### Target Fermi velocity of MnFeCoPt (P4mm) via control of strain along [001] under uniaxial stress

This search determines the strain along [001] under uniaxial stress that brings the Fermi velocity of MnFeCoPt (P4mm) to 2.790 ×10⁵ m/s, within 0.004 ×10⁵ m/s. Calculations use PBEsol and are performed in VASP 6.6.1. Runs are available only at the following settings: -4.5, -3, -1.5 and 0 %.

Starting at 0 %, the result is 2.823 ×10⁵ m/s.

The first run used a setting at one end of the available range and gave a value above the target. Only settings on one side remain. The next run uses -1.5 % and gives 2.819 ×10⁵ m/s.

The change was in the right direction but too small. Continuing to -3 % gives 2.788 ×10⁵ m/s.

This value lies within the tolerance around the target of 2.790 ×10⁵ m/s, so the search stops here.